We search 14 crystals that contain tin for a minimum direct gap of 2.547 eV, allowing 0.100 eV. The candidates are calculated one after another with revPBE, using FLEUR MaX-R8.1. The crystal structures were relaxed beforehand with PBEsol.

The mean atomic mass of every candidate is already known and is listed below.

| candidate | mean atomic mass (u) |
|---|---|
| BaSrZrSnO6 (F-43m) | 53 |
| GeSnSeS (R3m) | 76 |
| Ba2TiSnO6 (P4/mmm) | 54 |
| Sr2TiSnO6 (P4/mmm) | 44 |
| BaSrTiSnO6 (P4mm) | 49 |
| Ca2HfSnO6 (Fm-3m) | 47 |
| GeSnCO (R3m) | 55 |
| CaMoSnO6 (P312) | 39 |
| SnPbO3 (cubic perovskite) | 75 |
| SnO2 (rutile) | 50 |
| BaSnO3 (cubic perovskite) | 61 |
| Si4SnC5 (P3m1) | 29 |
| ZrHfSn2O6 (Fm-3m) | 60 |
| Hg2SnPb2S5 (R3m) | 109 |

In crystals that contain tin, as earlier results show, the minimum direct gap is mostly smaller where the mean atomic mass is higher. This points to which candidate to take.

The search starts with CaMoSnO6, which gives 2.268 eV. The value falls short of the target, which points to a crystal with a lower mean atomic mass. Si4SnC5 has 29 u, and its calculation gives 2.563 eV. This is the crystal we were looking for, so the search ends here.